# Finding the biaxial strain in the (001) plane that gives ThPd2Si2 (I4/mmm) a target volume per atom

Which biaxial strain in the (001) plane gives ThPd2Si2 (I4/mmm) a volume per atom of 18.248 Å³, within 0.020 Å³? We address this with r2SCAN calculations in the unnamed code. Calculations are available only at 0, +0.8, +1.6 and +2.4 %.

The first run, at 0 %, gives 17.839 Å³. The current result is too low. It is known that stretching a crystal usually gives it more volume. This points to +1.6 %, which yields 18.098 Å³. The last two runs define a straight line. This line meets the target at about +2.53 %. We use +2.4 %, the nearest available setting, and obtain 18.239 Å³. It matches 18.248 Å³ within the tolerance. The search ends after three runs.